For Zn4CdSe4S (R3m), the question is which strain along [0001] under uniaxial stress gives a minimum direct gap of 0.81 eV within 0.01 eV. Each run is a PBE calculation in VASP. The answer is limited to the computed settings, which are -1.5, -0.75, 0, +0.75 and +1.5 %.

The search begins at +0.75 % with a result of 0.69 eV. Since the result falls short of the target and a single run cannot show the direction, 0 % is tried next. The result is 0.73 eV.

Drawing a straight line through the last two runs puts the target near -1.50 %. The closest available setting is -1.5 %, which gives 0.81 eV. With this run the target of 0.81 eV is reached within the tolerance, after three runs in all.